The search covers 14 crystals that contain yttrium, looking for a density of states near the Fermi level of 4.504 states/eV per atom with a tolerance of 0.050 states/eV per atom. Each candidate is calculated separately with PBE in the unnamed code. Earlier calculations give the volume per atom of each candidate, listed in the table below.

| candidate | volume per atom (Å³) |
|---|---|
| YPt2SnP (P4/nmm) | 19.9 |
| YRu2P2 (I4/mmm) | 15.8 |
| NaY2ScS4 (C2/m) | 20.5 |
| Y3Mg4Sc (Im-3m) | 26.5 |
| YNbBe2Si2 (P-3m1) | 15.0 |
| LiY6In (P-6m2) | 29.4 |
| YGa3 (Cu3Au type) | 19.6 |
| YGaIn2Sb4 (Pmm2) | 27.9 |
| YCuAs2 (P4/nmm) | 18.9 |
| ErY (WC type) | 33.3 |
| YPb3 (Cu3Au type) | 29.4 |
| YTiO3 (cubic perovskite) | 11.7 |
| Y3ScCu4 (Im-3m) | 20.2 |
| LaY2TiO6 (P3m1) | 13.5 |

Earlier results show a trend among crystals that contain yttrium: the volume per atom and the density of states near the Fermi level mostly rise together, so a larger volume per atom points to a higher density of states near the Fermi level. The candidates are chosen accordingly.

Calculation starts with YPb3, whose density of states near the Fermi level comes out at 0.621 states/eV per atom.

Since the result falls short of the target, the next choice is ErY, whose volume per atom of 33.3 Å³ is larger. It yields 4.526 states/eV per atom.

This is the crystal sought, and the search ends.